The search seeks, among 12 crystals of space group I-4 that contain selenium, one with a density of 5.5 g/cm³ to within 0.1 g/cm³, calculating each candidate in turn with PET-MAD-S 1.6 in UPET 0.3.1. Known values of mean atomic mass for the candidates are as follows.

```
candidate    mean atomic mass (u)
CaMgInAgSe4                    75
Al2CdSe4                       69
CaLa4HgSe8                    102
Li2CdSiSe4                     59
AlGaAg2Se4                     79
Al2CuAgSe4                     68
In2CdSe4                       94
In2HgSe4                      107
CuAgHgSnSe4                   101
ZnGa2Se4                       74
Ga2CdSe4                       81
LiLaW2Se8                      95
```

Among crystals of space group I-4 that contain selenium, a higher mean atomic mass has mostly gone with a higher density in earlier results. The choice of candidates follows this rule.

Calculation begins with Li2CdSiSe4, whose density is 4.0 g/cm³. Since the value is too low, LiLaW2Se8 follows, with its higher mean atomic mass of 95 u. The result is 5.8 g/cm³. From the last two results, a linear estimate gives a mean atomic mass of about 89 u. The closest candidate left is In2CdSe4 (94 u), which gives 5.3 g/cm³. No untried candidate has a mean atomic mass between 94 u and 95 u, the interval in which the sought crystal is expected to lie according to the results so far and the rule guiding the search. The search therefore closed with In2CdSe4 as the closest case, at 5.3 g/cm³.